We have 16 films that contain selenium. We want one with an electron affinity of 3.630 eV, give or take 0.050 eV. Each candidate is calculated separately with PBEsol in GPAW.

We already know the mean nearest-neighbour distance for every candidate from earlier calculations. Here they are.

```
candidate         crystal structure                    film  mean nearest-neighbour distance (Å)
SnPb2TeSe2(100)                Imm2                   4.4 Å                               2.8103
Pb3SeS2(10-10)                P-3m1                   3.7 Å                               2.6276
TiSnSe4(110)                   Imma                   7.8 Å                               2.5134
MgCdSeS(11-20)                  R3m                   6.2 Å                               2.4481
CdPbSe2(11-20)                 R-3m                   4.2 Å                               2.6489
Zn3TeSeS(100)                  Imm2                   6.1 Å                               2.3792
Ga2Cu2Te3Se(110)                  –  8 Å, Se at the surface                               2.4607
MgHgSe2(11-20)                  R3m                   6.4 Å                               2.5519
Pb6TeSe2S3(100)                C2/m                  12.8 Å                               2.8210
GeSe2(110)                    I-42d                  14.3 Å                               2.3327
MgZnSe2(110)                  I-42d                   6.2 Å                               2.4220
ZnHg2Te2Se(100)                Imm2                   4.4 Å                               2.5722
Cd5SeS4(100)                   Imm2                   8.3 Å                               2.4788
MnCdTeSe(11-20)                 R3m                   8.7 Å                               2.5610
Rb2Se3(110)                  Cmc2_1                  18.7 Å                               2.7904
Ga2Se3(0001)                 P6_122                   9.6 Å                               2.3910
```

For films that contain selenium, a larger mean nearest-neighbour distance mostly goes with a smaller electron affinity. Earlier results show this. It helps us pick the next candidate.

We start with MgHgSe2(11-20). The calculation gives 4.194 eV.

The value lies above the target. The next candidate should have a larger mean nearest-neighbour distance. CdPbSe2(11-20) has 2.6489 Å, and it gives 3.524 eV.

By a straight line through the last two points, the target lies near 2.6336 Å in mean nearest-neighbour distance. Pb3SeS2(10-10) (2.6276 Å) is nearest and gives 3.659 eV.

That is a match. The crystal meets the target of 3.630 eV, and the search ends after three runs.